The share of Bi replaced by Sb is sought at which LaBi (rock salt) has a mean nearest-neighbour distance of 3.260 Å, to within 0.003 Å. The mean nearest-neighbour distance is calculated with PBEsol using CP2K. Runs can be performed at 0, 25, 50, 75 and 100 %, and at no other setting.

Starting at 50 %, the calculation returns 3.274 Å. Being too high, and with the direction not yet known from one run, the result calls for a second run at 0 %. This gives 3.301 Å. A straight line through the last two runs reaches the target at about 76 %. The nearest available setting is 75 %, which gives 3.260 Å. The result agrees with the target of 3.260 Å within the tolerance, so no further runs were made.

All runs are collected in the following table in the order of execution.

| share replaced (%) | mean nearest-neighbour distance (Å) |
|---|---|
| 50 | 3.274 |
| 0 | 3.301 |
| 75 | 3.260 |